**Screening crystals of space group Cc that contain sulfur for a specified Debye temperature**

A crystal with a Debye temperature of 191 K, within 3 K, was sought among 8 crystals of space group Cc that contain sulfur. The Debye temperature was calculated for one candidate after another with PET-MAD-S 1.6 in UPET 0.3.1. The table below gives the mean nearest-neighbour distance for each candidate, as obtained in earlier calculations.

```json
[
  {"candidate": "GaInTeS2", "mean nearest-neighbour distance (Å)": 2.400},
  {"candidate": "InAuS3", "mean nearest-neighbour distance (Å)": 2.403},
  {"candidate": "NaHgAsS3", "mean nearest-neighbour distance (Å)": 2.386},
  {"candidate": "GaCuTeS", "mean nearest-neighbour distance (Å)": 2.369},
  {"candidate": "GaAuS3", "mean nearest-neighbour distance (Å)": 2.336},
  {"candidate": "AlAuS3", "mean nearest-neighbour distance (Å)": 2.352},
  {"candidate": "BaSeS", "mean nearest-neighbour distance (Å)": 2.588},
  {"candidate": "Ga2TeSeS", "mean nearest-neighbour distance (Å)": 2.390}
]
```

For crystals of space group Cc that contain sulfur, a larger mean nearest-neighbour distance has been found in earlier results to go mostly with a lower Debye temperature. The choice was guided by this.

1. The first calculation was done for GaAuS3 and gave a Debye temperature of 224 K.
2. To bring the result down, InAuS3 was taken next, as its mean nearest-neighbour distance of 2.403 Å is larger. It gave 193 K.

This lies within the tolerance, and the search was stopped after two runs, with this crystal as the result.